### Selection of a crystal with a target minimum direct gap from crystals of three elements

The question addressed here is which of 8 crystals of three elements has a minimum direct gap of 0.4 eV, within 0.1 eV. The minimum direct gap is calculated with OFR2 in VASP, one candidate at a time. The crystal structures used here had previously been relaxed with r2SCAN+rVV10.

The following table gives the mean atomic mass of every candidate, which is known in advance.

| candidate | structure | mean atomic mass (u) |
|---|---|---|
| As2Te2Se | R-3m | 97 |
| ZrHfSe4 | P2/m | 98 |
| GePb5O8 | P-1 | 88 |
| Bi2Te2Se | R-3m | 150 |
| Ge2TeSe | Pmc2_1 | 88 |
| Sc2Te2Se | R-3m | 85 |
| In2Ge2S5 | P-3m1 | 59 |
| SnSb2Te4 | R-3m | 125 |

The choice is guided by earlier results for crystals of three elements, in which those with a higher mean atomic mass mostly have a smaller minimum direct gap.

1. For GePb5O8, the first candidate, the calculated minimum direct gap is 2.4 eV.
2. As the value exceeds the target, the next candidate is chosen with a higher mean atomic mass. This is Bi2Te2Se (150 u), which yields 0.4 eV.

This identifies the crystal sought, after two runs.